At which thickness of a film with (11-20) faces does the mean nearest-neighbour distance of FeNi (WC type) come to 2.3914 Å, within 0.0020 Å? To answer this, PBEsol calculations are run in VASP at several settings. Runs are available only at the following settings: 3.7, 4.9, 6.2 and 7.4 Å.

The first run, at 7.4 Å, gives 2.4126 Å. The first run used the setting at one end of the available range, and its result was too high. Only settings on one side of it remain, so the next run uses 6.2 Å, which gives 2.4054 Å. The change was in the right direction but too small. Moving further, to 3.7 Å, gives 2.3811 Å. The target falls between the results for 3.7 Å and 6.2 Å, so a setting between them is chosen next: 4.9 Å, which gives 2.3916 Å. With this result inside the tolerance, the workflow stops, having used four runs in total.